Goal: pick, from 12 crystals that contain gallium, a crystal with a shear modulus of 40.2 GPa within 2.0 GPa. The shear modulus comes from MACE-MPA-0 runs in MACE 0.3.16, one candidate at a time.

For each candidate, the formation energy is known from earlier calculations and appears in the following table.

| candidate | formation energy (eV/atom) |
|---|---|
| Zr3TiAl3Ga (Pm) | -0.4336 |
| GaIn2AsP2 (Cm) | -0.2733 |
| NbGaPb2O6 (P4/mmm) | -1.9526 |
| BaCaAl4Ga4 (Cmmm) | -0.3562 |
| GaIn3As4 (Pmm2) | -0.2602 |
| Be2AlGa3O8 (Pm) | -2.4414 |
| AlGa2As2P (C2) | -0.4314 |
| Ga3In3As4P2 (Pm) | -0.2857 |
| YGaO3 (R3c) | -2.8029 |
| GaInCu2O4 (P2/m) | -1.3475 |
| TiGaCo2 (P4/mmm) | -0.4327 |
| Al2Ga3InP6 (C2) | -0.4508 |

Earlier results for crystals that contain gallium show that a higher formation energy mostly goes with a lower shear modulus. This guides the choice of the next candidate.

The first calculation, for GaIn2AsP2, returns a shear modulus of 28.9 GPa. The value undershoots, so we select Al2Ga3InP6, whose formation energy of -0.4508 eV/atom is lower. This gives 41.3 GPa. This crystal fits the target of 40.2 GPa, and the search stops here.